The question addressed here is what biaxial strain in the (001) plane gives MnSi (P2_13) an in-plane stress of −3.57 GPa, within 0.40 GPa. It is answered by a sequence of PET-OMat-S calculations in UPET 0.3.1. Calculations are available only at the following settings: -1, -0.5, +0.5 and +1 %.

The first run, at −0.5 %, gives −1.79 GPa. So far the result is too high. It is known that more stretching needs more tensile stress. The search therefore moves to −1 %, which yields −3.67 GPa. This value meets the target of −3.57 GPa within the tolerance, which concludes the search.